We look for the biaxial strain in the (0001) plane at which the volume per atom of Co6Pd (P-3m1) reaches 11.50 Å³, within 0.02 Å³, and answer this with MEAM calculations in LAMMPS. At present the workflow accepts just the settings -1.5, -0.75, 0, +0.75 and +1.5 %.

We begin with a run at 0 %, which gives 11.70 Å³.

The result so far is too high. Since stretching a crystal usually gives it more volume, the search moves to -0.75 %, which gives 11.60 Å³.

By a linear estimate, the target lies at about -1.50 %. The run at -1.5 %, the nearest available setting, gives 11.49 Å³.

That meets the tolerance, and the search for 11.50 Å³ ends here.